Using PBE in VASP, candidates from 11 crystals of space group Cmmm are calculated one after another until one has a volume per atom of 14.12 Å³, within 0.20 Å³.

Already available for all candidates is the mean atomic mass:

```
candidate   mean atomic mass (u)
HfTiS2O2                   53.75
IrSO                       80.09
Nb8N5                      62.56
TiNbMo2                    83.17
Ba3HfSn2O9                 64.79
V8N5                       36.74
Ta8N5                     116.74
TaWSi4                     79.52
Nb2IrRuO8                  50.59
InCd                      113.61
HfTaO4                     70.57
```

Among crystals of space group Cmmm, a higher mean atomic mass has mostly gone with a larger volume per atom in earlier results, and the choice follows this.

Calculated first, Nb8N5 has a volume per atom of 12.75 Å³. The result falls short, so the search moves to a higher mean atomic mass: HfTaO4 (70.57 u) yields 12.40 Å³. The result for HfTaO4 moved away from the target, against the rule of thumb. Mean atomic mass is not all that counts. The search goes on. To bring the value up, IrSO follows, whose mean atomic mass of 80.09 u is higher. Result: 14.09 Å³. This is the crystal the search was for, and no further candidate is checked.